At which strain along [11-20] under uniaxial stress does the transverse strain of GeSn (wurtzite) reach 0.148 %, within 0.030 %? We answer this with r2SCAN calculations in the unnamed code. The calculations can be run at -1.6, -0.8, +0.8 and +1.6 % and at no other settings.

The first run, at +0.8 %, gives −0.161 %. The current result is too low, and a crystal that is stretched in one direction usually shrinks across it. The search therefore moves to −1.6 % and obtains 0.328 %. A straight line through the last two runs reaches the target at about −0.72 %. The nearest available setting is −0.8 %, which gives 0.169 %. The result lies within the tolerance, and the search ends after three runs.